For AlGa3In4N8 (P3m1), the question is at which biaxial strain in the (11-20) plane the mean nearest-neighbour distance reaches 2.002 Å, within 0.001 Å. Calculations with PBEsol in VASP answer it one run at a time. It helps to keep in mind that the calculations cover just -1.5, -1, -0.5 and 0 %, and nothing beyond these settings.

Starting at 0 %, the calculation returns 2.010 Å.

The value so far is too high. Since stretching a crystal usually moves its atoms apart, the next setting to try is −1 %, on the side this points to. It gives 2.000 Å.

With the target caught between −1 % and 0 %, a run at −0.5 % comes next. The result is 2.005 Å.

The target of 2.002 Å falls in the gap between two neighbouring settings, −1 % and −0.5 %. Both results stay outside the tolerance, so no setting qualifies. The best available is −1 %, giving 2.000 Å, while a straight-line estimate between the two points to about −0.80 %.